## Choosing biaxial strain in the (001) plane to set the volume per atom of ScInCu2O4 (C2/m)

Question: what biaxial strain in the (001) plane gives ScInCu2O4 (C2/m) a volume per atom of 13.13 Å³, within 0.02 Å³? The runs below use PET-OMAD-S as implemented in UPET. The settings I can compute are limited to -3, -2, -1 and 0 %.

I start at −3 % and obtain 12.77 Å³. Result so far: too low. It is known that stretching a crystal usually gives it more volume, which points to −1 %. That run gives 13.02 Å³.

Drawing a straight line through the last two results puts the target near −0.1 %. At 0 %, the nearest setting, I obtain 13.13 Å³. That is within the tolerance, so the search ends here.